The electron affinity of films that contain tantalum: a search for a target value

We seek, among 14 films that contain tantalum, a crystal with an electron affinity of 4.54 eV. A deviation of 0.20 eV is accepted. Each candidate is calculated separately with PBEsol, using Quantum ESPRESSO.

For each candidate, the band gap has already been calculated. We collect these values here.

| candidate | crystal structure | film | band gap (eV) |
|---|---|---|---|
| Ba2YTaO6(110) | Fm-3m | 6.0 Å | 2.3 |
| Ba2LaTaO6(010) | C2/m | 9.1 Å | 2.2 |
| TaCuO3(11-20) | R-3c | 5.2 Å | 2.0 |
| YTaO4(010) | P2_1/c | 9.9 Å | 3.6 |
| Li4TaAlO6(010) | Amm2 | 15.5 Å | 3.2 |
| Ta2ZnO6(001) | P4_2/mnm | 4.6 Å | 0.6 |
| LiLa2TaO6(010) | P2_1/c | 8.6 Å | 3.4 |
| MgTa2O6(001) | P4_2/mnm | 9.2 Å | 2.6 |
| BaTaSbO6(11-20) | P312 | 8.1 Å | 2.4 |
| TaBiO4(110) | I4_1/amd | 7.9 Å | 3.0 |
| TaNO(001) | C2/m | 19.2 Å | 1.7 |
| Ba2TaBiO6(010) | C2/m | 9.0 Å | 0.9 |
| LaTaO4(001) | C2/m | 14.2 Å | 3.5 |
| TaRhO4(110) | I4_1md | 9.5 Å | 0.4 |

For films that contain tantalum, earlier results indicate that the band gap and the electron affinity tend to move in opposite directions. This informs which candidate to try.

The starting candidate is Ta2ZnO6(001). The value obtained is 7.51 eV. This is too high. The next candidate should have a larger band gap. We take MgTa2O6(001), with a band gap of 2.6 eV. It gives 4.92 eV. A linear estimate from the last two results points to a band gap near 2.9 eV. The closest candidate left is TaBiO4(110), with 3.0 eV. Its value is 4.38 eV. With this result the target is met. The search ends here.